At which share of Ag replaced by Na does the Young's modulus of AgI (zinc blende) come to 11 GPa, within 1 GPa? Calculations with PBE in VASP 6.6.1 are used to answer this. Only the settings 0, 25, 75 and 100 % were available for the runs.

At 75 %, the first run yields 8 GPa. Since the value is below the target and a single run gives no direction, a second run follows at 0 %, giving 18 GPa. Since the results at 0 % and 75 % bracket the target, 25 % is tried next and gives 11 GPa. Here the target of 11 GPa is met within the tolerance, after three runs in total.